This section follows a search for the pressure that gives HgPbSeS (Pmm2) a Fermi velocity of 7.3 ×10⁵ m/s, within 0.1 ×10⁵ m/s, the Fermi velocity being calculated with PBE+D3 in CP2K. At our disposal are runs at the settings 0, 3, 4.5 and 6 GPa and at no others, and it is within this set that the answer has to be found.

A first calculation at 4.5 GPa yields 7.5 ×10⁵ m/s.
The result exceeds the target. With only one run it is not yet known which way the setting should change, so a second run follows at 3 GPa, and it yields 7.3 ×10⁵ m/s.
The value is within the tolerance, so the search stops at this point.